### Volume per atom of ZrHfCo4Si4 (Cmmm) as a function of strain along [010] under uniaxial stress

Calculations with MACE-MPA-0 in MACE determine the strain along [010] under uniaxial stress at which the volume per atom of ZrHfCo4Si4 (Cmmm) comes to 13.59 Å³, within 0.01 Å³. The available settings are limited to -3, -1.5, 0, +1.5 and +3 %.

The first run, at 0 %, gives 13.53 Å³.

It is known that stretching a crystal usually gives it more volume. The value so far being too low, +1.5 % was chosen next and gave 13.59 Å³.

This is within the tolerance. The search ends after two runs.